This search covers 14 crystals that contain magnesium. We seek a band gap of 1.20 eV within 0.20 eV. Each candidate is calculated in turn with LDA in Quantum ESPRESSO. The known mean atomic masses of the candidates are as follows.

| candidate | structure | mean atomic mass (u) |
|---|---|---|
| MgTiO3 | R3c | 24 |
| Li6MgCl8 | Fm-3m | 23 |
| MgZn3O4 | P3m1 | 36 |
| MgHfN2 | I4_1/amd | 58 |
| Mg4Te3Se | Cm | 70 |
| Mg2Ni | P6_222 | 36 |
| MgSiO3 | R-3 | 20 |
| MgBe2P2 | P-3m1 | 21 |
| Mg2CdHg2S5 | I-4m2 | 72 |
| Mg2TeSe | P4/mmm | 64 |
| MgSiN2 | R-3m | 20 |
| Mg2ZnO3 | P-3m1 | 27 |
| Mg2SnPBr3 | P4/mmm | 63 |
| MgSiAs2 | I-42d | 51 |

Among crystals that contain magnesium, those with a higher mean atomic mass mostly have a smaller band gap, according to earlier results. The search uses this trend.

1. The first candidate is MgHfN2. Its band gap comes out at 0.70 eV.
2. Below the target, the search moves to a lower mean atomic mass and takes MgSiAs2 (51 u). This gives 1.05 eV.

The result for MgSiAs2 is 1.05 eV, within the tolerance. The search needed two runs.